### Finding a wanted density of states near the Fermi level among crystals that contain rhenium

Which of 9 crystals that contain rhenium has a density of states near the Fermi level of 0.787 states/eV per atom, within 0.020 states/eV per atom? You calculate the density of states near the Fermi level for one candidate at a time with PBE in Quantum ESPRESSO. You start from structures that were already relaxed with PBE+D3(BJ).

The mean atomic mass is known for all candidates and appears in the following table.

```
candidate  structure  mean atomic mass (u)
TaReSe4        P-6m2                   114
ReTeS            R3m                   115
ZrReSe4        P-6m2                    99
NbReSe4        P-6m2                    99
ReWS4             Pm                    83
ReMoSe4        P-6m2                   100
ReTeSe         P-6m2                   131
ReMoTeS3        P3m1                    84
ReSeS         P6_3mc                    99
```

Earlier results for crystals that contain rhenium show that a higher mean atomic mass mostly goes with a higher density of states near the Fermi level. We use this to choose the next candidate.

First you compute ReWS4 and get 0.440 states/eV per atom.

The value is too low. Next is TaReSe4, whose mean atomic mass of 114 u is higher, and the result is 0.777 states/eV per atom.

That matches the target of 0.787 states/eV per atom, and the search ends after two runs.